Si5SnC6 (P3m1): finding the strain along [0001] under uniaxial stress that gives the wanted volume per atom

At what strain along [0001] under uniaxial stress does the volume per atom of Si5SnC6 (P3m1) reach 11.32 Å³, within 0.02 Å³? We answer this with PET-OMat-S calculations in UPET 0.3.1. Keep the available settings in mind. They are -2, -1, 0, +1 and +2 %, and nothing in between.

The first run, at 0 %, gives 11.41 Å³. The last value was too high. Since stretching a crystal usually gives it more volume, the right move is toward -2 %. The result there is 11.23 Å³.

A straight line through the last two runs reaches the target at about -1.0 %. The nearest available setting is -1 %. It gives 11.32 Å³. That falls within the tolerance. We are done after three runs.